We searched among 12 crystals that contain tellurium for one with a minimum direct gap of 0.364 eV, within 0.070 eV, calculating the minimum direct gap with LDA in FLEUR MaX-R8.1 for one candidate at a time. Prior to these calculations, the crystal structures were relaxed with PBEsol. The table below gives the known mean atomic mass for every candidate.

| candidate | structure | mean atomic mass (u) |
|---|---|---|
| Pb4Te3Se | P4/mmm | 161.32 |
| ZnCdTe2 | P-4m2 | 108.25 |
| Mg2HgTe2Se | P3m1 | 97.23 |
| Pb2TeSe | R-3m | 155.24 |
| Mg3Te2Se | I-4m2 | 67.85 |
| NaLiHgTe2 | P-4m2 | 97.14 |
| KLiTe | P4/nmm | 57.88 |
| MgZnCd2Te4 | P3m1 | 103.11 |
| K4SnTe4 | P-43m | 87.28 |
| Mg4As2Te | P-6m2 | 53.52 |
| BaSnTe2 | R-3m | 127.81 |
| Ge2TeS | Cm | 76.23 |

Earlier results for crystals that contain tellurium link a higher mean atomic mass to a smaller minimum direct gap in most cases, and this tendency served as a guide in choosing among them. The search started with MgZnCd2Te4, whose minimum direct gap comes out as 0.833 eV. The value exceeds the target, and we therefore selected BaSnTe2, whose mean atomic mass of 127.81 u is higher. Its calculation gives 1.212 eV. Against the rule of thumb, BaSnTe2 yields a value further from the target, so the mean atomic mass alone cannot account for the trend. We continued with the candidates still left. As the value lies above the target, the search continued with Pb4Te3Se, which has a higher mean atomic mass of 161.32 u and gives 0.219 eV. Going by a linear estimate through the last two results, the target lies at a mean atomic mass near 156.43 u. Among the remaining crystals, Pb2TeSe is closest with 155.24 u, and it gives 0.385 eV. Its value matches the target of 0.364 eV within the tolerance, so this is the crystal that was sought.